Search over the biaxial strain in its plane for a desired mean nearest-neighbour distance of Ge2BiSbS5 (single layer)

We want to find the biaxial strain in its plane at which Ge2BiSbS5 (single layer) has a mean nearest-neighbour distance of 2.718 Å, allowing a tolerance of 0.001 Å. The calculations use PET-OMat-S in UPET. We were able to run the calculations at 0, +0.75, +1.5 and +2.25 %, and at no other settings.

The initial setting is +2.25 %, and it gives 2.732 Å. With the value too high, the choice of the next setting follows from the fact that stretching a crystal usually moves its atoms apart. Accordingly, +0.75 % is tried next, and it yields 2.718 Å. The search is therefore complete after two runs.